Target: density of YZn (CsCl type) equal to 5.903 g/cm³, tolerance 0.005 g/cm³. Variable: strain along [001] under uniaxial stress. Method: PBEsol. Program: CP2K. Runs are available only at the following settings: -3, -1.5, 0, +1.5 and +3 %.

First run: setting 0 %, result 5.849 g/cm³.
The current result is too low. It is known that stretching a crystal usually lowers its density. Accordingly, -1.5 % is chosen next. Result: 5.874 g/cm³.
From a linear estimate the target lies at about -3.2 %. At -3 %, the nearest available setting, the value is 5.901 g/cm³.
The search is terminated: the tolerance is satisfied after three runs.